The question addressed here is which of 9 films that contain oxygen has an electron affinity of 2.530 eV, within 0.090 eV. The electron affinity is calculated with vdW-DF in SIESTA 5.4.2, one candidate at a time. All values refer to crystal structures that had been relaxed with PBE in an earlier step. Values of the band gap, known from earlier calculations, are tabulated below for all candidates.

| candidate | crystal structure | film | band gap (eV) |
|---|---|---|---|
| MgGeO3(001) | C2/c | 7.7 Å | 1.616 |
| TiO2(001) | rutile | 7.4 Å | 1.479 |
| Ba2CaMoO6(110) | Fm-3m | 12.0 Å | 2.004 |
| LiTaO3(11-20) | R3c | 5.2 Å | 3.828 |
| AlGaO3(100) | C2/m | 17.7 Å | 3.103 |
| Al2O3(0001) | R-3c | 4.4 Å | 3.393 |
| V2Cd2O7(110) | C2/m | 5.5 Å | 2.521 |
| PbSbAsO6(11-20) | P312 | 10.4 Å | 2.452 |
| BiVO4(110) | I4_1/amd | 7.8 Å | 2.188 |

For films that contain oxygen, earlier results indicate that the electron affinity is mostly smaller where the band gap is larger. The choice of the next candidate follows this.

The first crystal calculated is TiO2(001), with the result 4.065 eV.

The result lies above the target. Moving to a larger band gap, the next candidate is PbSbAsO6(11-20), at 2.452 eV, and it gives 4.800 eV.

The result for PbSbAsO6(11-20) does not follow the rule of thumb, as it moved away from the target. The band gap is therefore not all that matters, and the search is continued. Since the value is too high, a candidate with a larger band gap follows, namely LiTaO3(11-20) with 3.828 eV. The calculation gives 2.557 eV.

The result matches the target of 2.530 eV, so this is the crystal that was looked for.